The aim is to find the biaxial strain in the (001) plane at which the in-plane stress of Cr2FeSe2S2 (C2/m) reaches −1.48 GPa, to within 0.10 GPa. Calculations with MACE-MPA-0 in MACE 0.3.16 are used for this. The choice of setting is confined to -1.6, -0.8, +0.8 and +1.6 %.

A first run at +1.6 % yields 1.50 GPa. So far the value is too high. It is known that more stretching needs more tensile stress. Accordingly, +0.8 % is tried next and gives 0.75 GPa. A linear estimate from the last two runs puts the target near −1.58 %. The closest setting available, −1.6 %, gives −1.49 GPa. This is within the tolerance, so the search ends.